Calculations with PBE in GPAW were made for one candidate after another, to find among 11 crystals that contain aluminium one with a minimum direct gap of 0.347 eV within 0.080 eV. Before the search, the volume per atom of each candidate was known from earlier calculations. The values were these.

```
candidate   structure  volume per atom (Å³)
AlGaCu2O4       P-3m1                10.961
Al2Ga2As3P      P-4m2                23.065
CdAl2O4        spinel                10.874
Al3InB2N6        P3m1                 9.967
Al2SnO5           P-1                10.996
ZnAl2Se4       spinel                21.819
Al3GaSb4        P-43m                30.018
MgZnAl4S8       F-43m                18.800
Al3InP4          P3m1                22.172
Al2BiSb           R3m                31.569
AlIn3N4          C2/m                11.868
```

Since earlier results for crystals that contain aluminium had mostly paired a larger volume per atom with a smaller minimum direct gap, this relation was used to pick the next candidate.

The search started with AlIn3N4, for which the result was 0.758 eV. This was too high, so a crystal with a larger volume per atom came next: ZnAl2Se4, with 21.819 Å³. It gave 1.443 eV. With ZnAl2Se4, the result went the wrong way despite the rule of thumb, which showed that the volume per atom alone did not settle the matter. The search was continued. Since the value was above the target, the search moved to a larger volume per atom with Al2BiSb, at 31.569 Å³, which gave 0.295 eV. This crystal met the tolerance, and the search stopped after three runs.